For CoNi3Si8 (C2/m), the aim was to find the biaxial strain in the (100) plane at which the in-plane stress came to 0.9 GPa, to within 0.2 GPa. This was done by calculations with CHGNet 0.3.0, using the chgnet package. Only the settings -2, -1, +1 and +2 % were open to calculation.

The first run, at −1 %, gave −1.1 GPa. The value obtained so far was too low. Since more stretching needs more tensile stress, the next run used +1 %, which gave 0.9 GPa. It fell within the tolerance, so the search stopped at this point.